# In-plane stress of W6Mo (Fmmm) as a function of biaxial strain in the (010) plane

For W6Mo (Fmmm), the aim is an in-plane stress of 4.6 GPa within 1.0 GPa, reached by varying the biaxial strain in the (010) plane. The runs use PET-OMat-S in UPET. Runs can be carried out at -2, -1, +1 and +2 %, and at no other setting.

The first run, at +2 %, gives 9.0 GPa.
Physical reasoning fixes the next step. The present value is too high, and more stretching needs more tensile stress, so the search continues with -1 %, giving -5.2 GPa.
The last two runs, joined by a straight line, point to roughly +1.1 %. At +1 %, the closest setting that can be used, the result is 4.7 GPa.
This is within the tolerance, and the search ends after three runs.

The runs described above are listed below in the order in which they were performed.

```
strain (%)  in-plane stress (GPa)
2                             9.0
-1                           -5.2
1                             4.7
```